At which biaxial strain in the (001) plane does the band gap of CaF2 (fluorite) come to 6.790 eV, within 0.020 eV? We find out with PBEsol in Quantum ESPRESSO. The geometries are those relaxed with PBE, not with the method used for the values. Only a fixed set of settings is available: -1, 0, +1 and +2 %.

The search starts at 0 %, with a result of 6.936 eV. The result lies too high. A single run cannot show the trend. We test -1 % and get 6.984 eV.

Wrong direction. We switch to +1 % on the other side and get 6.795 eV. We are within the tolerance now, and the search stops after three runs.

For reference, the table collects all runs in order.

```
strain (%),band gap (eV)
0,6.936
-1,6.984
1,6.795
```